# On the share of Si replaced by Ge required for a given lattice parameter a of Si2SnC3 (P3m1)

The task is to find the share of Si replaced by Ge at which the lattice parameter a of Si2SnC3 (P3m1) reaches 3.34 Å, within 0.01 Å. This is answered by calculations with PBEsol in VASP. Only the settings 0, 16.7, 50, 83.3 and 100 % are available for the runs.

The search begins at 83.3 %, where the result is 3.32 Å. As the value falls short of the target and one point gives no direction, a second calculation is carried out at 16.7 %. It yields 3.26 Å. Since the last step went the wrong way, 100 %, on the opposite side, is tried next. The result is 3.34 Å. This lies within the tolerance of the target value, and no further runs are needed.